The target is a band gap of 0.843 eV for Cd4Te3Se (P3m1), to within 0.003 eV. Runs with r2SCAN in VASP at different values of the biaxial strain in the (0001) plane are used to locate it. Only the settings -2, -1, 0, +1 and +2 % were available for the runs.

We begin at +1 %, which yields 0.837 eV. That result is too low. To see which direction raises it, a second run is made at 0 %, giving 0.818 eV. Moving the other way, to +2 %, gives 0.850 eV. No available setting meets the tolerance. The neighbouring settings +1 % and +2 % give results on either side of the target of 0.843 eV, but neither is close enough. The closer of the two is +1 %, at 0.837 eV. A straight line between the two results reaches the target at about +1.5 %.